## Finding a crystal with a target work function among films with (11-20) faces that contain phosphorus

Using VASP at the PBEsol level, I search 9 films with (11-20) faces that contain phosphorus for a work function of 4.842 eV, with a tolerance of 0.020 eV, calculating one candidate at a time. The mean nearest-neighbour distance of each candidate is known from earlier calculations and is listed in the table below.

| candidate | crystal structure | film | mean nearest-neighbour distance (Å) |
|---|---|---|---|
| In2SbP(11-20) | R-3m | 3.9 Å | 2.610 |
| B3PN2(11-20) | P3m1 | 8.3 Å | 1.590 |
| ZnPbPN(11-20) | P3m1 | 5.7 Å | 2.105 |
| AsP(11-20) | R3m | 21.8 Å | 2.370 |
| Hf2P2S(11-20) | P-3m1 | 7.5 Å | 2.421 |
| WP(11-20) | WC type | 8.0 Å | 2.415 |
| In2AsP(11-20) | – | 10 Å, In at the surface | 2.688 |
| InBP2(11-20) | P3m1 | 5.4 Å | 2.083 |
| GaSbP6(11-20) | R3m | 14.5 Å | 2.298 |

In earlier results for films with (11-20) faces that contain phosphorus, candidates with a larger mean nearest-neighbour distance mostly showed a smaller work function. I choose the next candidate accordingly.

I begin with ZnPbPN(11-20) and find a work function of 5.261 eV. The result exceeds the target. I therefore choose In2AsP(11-20), whose mean nearest-neighbour distance is larger at 2.688 Å, and obtain 4.586 eV. The last two results, joined by a straight line, place the target at a mean nearest-neighbour distance of roughly 2.467 Å. I take Hf2P2S(11-20), whose mean nearest-neighbour distance of 2.421 Å is closest, and obtain 4.301 eV. The value for Hf2P2S(11-20) runs against the expected trend, so I cannot rely on the mean nearest-neighbour distance alone. With the result below the target, I move to AsP(11-20), whose mean nearest-neighbour distance of 2.370 Å is smaller. The calculation gives 4.853 eV. This crystal matches the target of 4.842 eV within the tolerance, so it is the one I was looking for. The search took four runs.